**Which of the crystals that contain aluminium comes closest to the wanted volume per atom**

Which of 12 crystals that contain aluminium has a volume per atom of 8.7 Å³, within 0.5 Å³? To find out, we calculate the volume per atom for one candidate after another with PBE in VASP. For guidance, the table below gives the known mean atomic mass of each candidate.

```
candidate,mean atomic mass (u)
Al5P2 (Cmmm),28.12
Al2H (Cc),18.32
AlBBi2 (P-4m2),113.94
Al4Cu (I4/m),34.29
Al3SiSe4 (Cm),53.11
TaAl2F (R-3m),63.48
Zr4AlCl (F-43m),71.22
NaAl (CsCl type),24.99
AlC2 (P4/mmm),17.00
ScAl3As4 (I-42m),53.20
Al5Ni2Pd3 (P4/mmm),57.16
Al2GaP2 (P4mm),37.13
```

Among crystals that contain aluminium, a higher mean atomic mass has mostly gone together with a larger volume per atom in earlier results. We use this to choose the next candidate.

For TaAl2F, the first candidate, the calculation yields 15.8 Å³. The target lies below this value. The next crystal should have a lower mean atomic mass, and NaAl, at 24.99 u, is chosen. Its result is 23.6 Å³. The result for NaAl moved away from the target, against the rule of thumb, so the mean atomic mass is clearly not all that counts. The search continues. Because the result is too high, we choose AlC2 next, whose mean atomic mass of 17.00 u is lower. Its value is 8.4 Å³. Since the result agrees with the target value, 8.7 Å³, within the tolerance, this is the crystal we wanted.